### A screen of crystals of space group Fm-3m that contain fluorine for a given band gap

The aim is to find, among 10 crystals of space group Fm-3m that contain fluorine, one with a band gap of 1.9 eV (tolerance 0.2 eV). Candidates are calculated one by one using PBEsol in the unnamed plane-wave code.

Previous calculations supply the shortest interatomic distance of each candidate, shown in the table that follows.

```
candidate	shortest distance (Å)
CaZrF6	2.010
Cs2NaBiF6	2.260
ZrVF6	2.007
Rb2LiTlF6	2.080
Rb2TlRhF6	1.981
Rb2LiRhF6	1.990
HfMnF6	1.999
Rb3YF6	2.151
K2NaInF6	2.071
K3MoF6	2.036
```

Earlier results for crystals of space group Fm-3m that contain fluorine show that those with a larger shortest interatomic distance mostly have a larger band gap, and this guided the choice of candidates. K2NaInF6 is calculated first and gives 5.4 eV. With the result too high, the next choice is Rb2TlRhF6, which has a smaller shortest interatomic distance (1.981 Å). The calculation gives 1.9 eV. That matches 1.9 eV closely enough, so the search stops after two runs.